## Picking a crystal with a given formation energy from crystals that contain vanadium

We are looking for a crystal among 13 crystals that contain vanadium with a formation energy of −0.521 eV/atom, give or take 0.100 eV/atom. Each candidate is calculated in turn with LDA in VASP.

From previous calculations, we already know the volume per atom of every candidate. They are listed below.

\begin{tabular}{lrr}
\hline
candidate & structure & volume per atom (Å³) \\
\hline
VMoTe2S2 & P-6m2 & 19.311 \\
V5CN4 & R-3m & 8.348 \\
MgV4CdO8 & F-43m & 10.217 \\
MgVPO6 & Cm & 11.192 \\
HfVW2N2 & P4mm & 11.701 \\
VGaO4 & Cmcm & 11.148 \\
VMnO4 & Cmcm & 10.503 \\
VCr & CsCl type & 11.585 \\
TaVTe2 & R-3m & 18.926 \\
TiVSi2Ge2 & F222 & 13.676 \\
VPt3 & I4/mmm & 14.191 \\
TaVSi & P3m1 & 15.152 \\
HfV2W3 & Cmmm & 15.123 \\
\hline
\end{tabular}

For crystals that contain vanadium, earlier results suggest that the volume per atom and the formation energy tend to rise together: a larger volume per atom mostly means a higher formation energy. That guides which candidate to try. Our first calculation is for VMnO4. The result is −2.305 eV/atom. Since that falls short, we go for a larger volume per atom. HfV2W3, with a volume per atom of 15.123 Å³, gives 0.017 eV/atom. A linear estimate from the last two results points to a volume per atom of roughly 14.053 Å³. The closest remaining candidate is VPt3, at 14.191 Å³, which gives −0.469 eV/atom. This crystal meets the target of −0.521 eV/atom within the tolerance, and the search ends.